The goal: among 10 crystals that contain aluminium, find a band gap of 0.42 eV. Within 0.08 eV is fine. The band gap comes from RPBE, run in SIESTA 5.4.2, candidate by candidate. First, the mean nearest-neighbour distance of each candidate. These come from earlier calculations.

```
candidate   structure  mean nearest-neighbour distance (Å)
SrCaAl4Si4       P2/m                               2.6490
AlAs         wurtzite                               2.5040
AlGa5Sb5As         Cm                               2.6703
Al2AsP            R3m                               2.4366
NbAl2          P6/mmm                               2.6812
InAlSb2          Pmm2                               2.9856
AlInO3            R32                               2.0101
MgAl2S4        spinel                               2.4624
Sc3AlN4          Cmmm                               2.1999
AlIn2N3        Cmc2_1                               2.0150
```

Here is a useful trend. Among crystals that contain aluminium, when the mean nearest-neighbour distance is larger, the band gap is mostly smaller. Earlier results show this. We follow it. We start with AlIn2N3. Its band gap comes out at 0.91 eV. Too high. So next we want a larger mean nearest-neighbour distance. That's Sc3AlN4, at 2.1999 Å. It gives 0.37 eV. Good. This is the crystal we wanted.